Among 15 films with (11-20) faces, I looked for one with an ionisation energy of 8.45 eV to within 0.10 eV, running PBE0@PBE in GPAW on one candidate after the other. All geometries come from an earlier relaxation with r2SCAN.

Earlier calculations give the band gap for every candidate, listed below.

| candidate | crystal structure | film | band gap (eV) |
|---|---|---|---|
| In2AsP(11-20) | P3m1 | 8.4 Å | 2.5 |
| Al2GaAs3(11-20) | P3m1 | 10.1 Å | 2.1 |
| MgTe(11-20) | wurtzite | 9.1 Å | 4.2 |
| CdTe(11-20) | wurtzite | 9.2 Å | 3.0 |
| CaCN2(11-20) | R-3m | 5.6 Å | 4.2 |
| MgZnSe2(11-20) | P3m1 | 8.3 Å | 4.1 |
| Ga3AlAs4(11-20) | P3m1 | 4.0 Å | 3.3 |
| KBiS2(11-20) | R-3m | 6.1 Å | 2.0 |
| InAlSb2(11-20) | P3m1 | 6.7 Å | 1.7 |
| Al2InP3(11-20) | P3m1 | 6.0 Å | 2.0 |
| RbBrO3(11-20) | R3m | 12.3 Å | 6.4 |
| Cs2O(11-20) | R-3m | 6.2 Å | 2.7 |
| Ca2PI(11-20) | R-3m | 17.2 Å | 3.0 |
| GaAs(11-20) | wurtzite | 8.1 Å | 2.7 |
| Al2O3(11-20) | R3m | 10.6 Å | 5.9 |

Earlier results for films with (11-20) faces show that those with a larger band gap mostly have a higher ionisation energy. That guides the choice of the next candidate.

For MgZnSe2(11-20), the first candidate, the result is 7.07 eV.

Since the value falls short, a candidate with a larger band gap comes next. That is Al2O3(11-20) (5.9 eV), which gives 8.39 eV.

That result is within the tolerance of the target, so this is the crystal the search was after.